The question was which of 12 crystals that contain antimony had a Young's modulus of 320.86 GPa, within 8.00 GPa. It was answered by PET-OMat-S+D3(BJ) calculations in UPET, one candidate after another.

The table below lists the mean nearest-neighbour distance of the candidates, taken from earlier calculations.

```
candidate,structure,mean nearest-neighbour distance (Å)
SbAs3Se6,Pmc2_1,2.5214
In4SbAsP2,Amm2,2.6099
BiSb3Te6,R-3m,3.0408
CsZnSb,P-6m2,3.0833
BiSbSe2S,P2/m,2.8192
B6SbP5,P31m,1.9710
AlGaSbAs,Pm,2.5111
TaFeSb,half-Heusler,2.5519
TaNb2Sb3,Cm,2.7746
ScSb3Te2Se4,R3m,2.8540
Al4GaSb4As,Cm,2.5808
In4SbP3,P-43m,2.6038
```

Earlier results for crystals that contain antimony showed that those with a larger mean nearest-neighbour distance mostly had a lower Young's modulus. This guided the choice of candidates.

The first candidate was CsZnSb, with a Young's modulus of 42.98 GPa. The value fell short of the target, so the search moved to a smaller mean nearest-neighbour distance, taking B6SbP5 (1.9710 Å). It gave 324.99 GPa. The value was within the tolerance, so this crystal was taken as the result of the search.